# Basal-plane thermal expansion coefficient at 300 K across crystals of space group R-3m

Goal: find, among 12 crystals of space group R-3m, a crystal whose basal-plane thermal expansion coefficient at 300 K is 9.1 ×10⁻⁶/K within 0.5 ×10⁻⁶/K. Calculations use PBEsol in VASP, one candidate at a time. The table below collects the Debye temperature of each candidate, known from previous calculations.

| candidate | elastic Debye temperature (K) |
|---|---|
| NaCoO2 | 672.21 |
| KBiS2 | 248.81 |
| LiYSe2 | 286.77 |
| Sc2AlInN4 | 708.01 |
| NaLaO2 | 349.47 |
| Ca2PBr | 310.79 |
| YScIn2N4 | 533.09 |
| LiSbTe2 | 212.27 |
| LiInSe2 | 279.53 |
| Ca2PCl | 352.03 |
| ScAlIn2N4 | 620.84 |
| Ca2PI | 279.40 |

Previous data on crystals of space group R-3m link a higher Debye temperature to a smaller basal-plane thermal expansion coefficient at 300 K in most cases, and that steers which candidate comes next.

A first calculation on Ca2PCl returns 19.2 ×10⁻⁶/K.

Too high. Next is Sc2AlInN4, which has a higher Debye temperature (708.01 K), giving 8.8 ×10⁻⁶/K.

Found it. This crystal meets the tolerance after two runs.